# Which strain along [0001] under uniaxial stress brings the mean nearest-neighbour distance of InCuO2 (P6_3/mmc) to a set value

Using PBEsol in VASP, we calculate the mean nearest-neighbour distance of InCuO2 (P6_3/mmc) at several values of the strain along [0001] under uniaxial stress until it reaches 1.9395 Å, within 0.0010 Å. Calculations are available only at 0, +1, +2 and +3 %, so the answer has to be chosen from among these settings.

A first calculation at 0 % yields 1.9147 Å. As the value we have is too low, we use the fact that stretching a crystal usually moves its atoms apart to decide where to go next. This points to +2 %, for which the calculation gives 1.9311 Å. Drawing a straight line through the last two results, we expect the target near +3.0 %. We therefore run at +3 %, the closest available setting, and obtain 1.9400 Å. Since this lies within the tolerance of the target value, we stop here, having made three runs in total.

Taken together, the runs described so far are these, listed in the order in which they were performed:

```
strain (%)  mean nearest-neighbour distance (Å)
0                                        1.9147
2                                        1.9311
3                                        1.9400
```